Finding the biaxial strain in the (001) plane that gives TiSnS4 (Pc) the wanted volume per atom

So here's the problem: for TiSnS4 (Pc), what biaxial strain in the (001) plane gives a volume per atom of 19.021 Å³, to within 0.040 Å³? We'll work it out with PBEsol calculations in VASP 6.6.1. We can only run the calculation at a fixed set of settings, namely -1.2, 0, +1.2 and +2.4 %.

We start at +1.2 % and get 19.321 Å³. The value so far is too high. We know that stretching a crystal usually gives it more volume, so the next setting should lie on the side that corrects this. That points to -1.2 %, which gives 18.760 Å³.

If we draw a straight line through the last two runs, it reaches the target at about -0.1 %. The nearest setting we can use is 0 %, and that gives 19.032 Å³. This result is within the tolerance, which ends the search.

The table below gathers the runs we just walked through, listed in the order they were done.

| strain (%) | volume per atom (Å³) |
|---|---|
| 1.2 | 19.321 |
| -1.2 | 18.760 |
| 0 | 19.032 |